Screening of crystals with the antifluorite structure for a target band gap

Among 10 crystals with the antifluorite structure, a crystal with a band gap of 5.2 eV, within 0.1 eV, was sought. The band gap was calculated for one candidate at a time with optB88-vdW in VASP.

The following table lists the known mean atomic mass of each candidate.

```
candidate  mean atomic mass (u)
Ga2Au                       112
Li2O                         10
Al2Au                        84
Ag2O                         77
Mg2Si                        26
Ga2Pt                       112
Li2S                         15
Li2Te                        47
Cu2O                         48
Li2Se                        31
```

The choice of candidates relied on earlier results for crystals with the antifluorite structure, in which the band gap is mostly smaller where the mean atomic mass is higher.

The first candidate is Li2Se, with a band gap of 3.0 eV.

Since the value falls short of the target, Li2O was taken next because of its lower mean atomic mass of 10 u. The result is 5.2 eV.

This crystal is the one sought, and the search ends after two runs.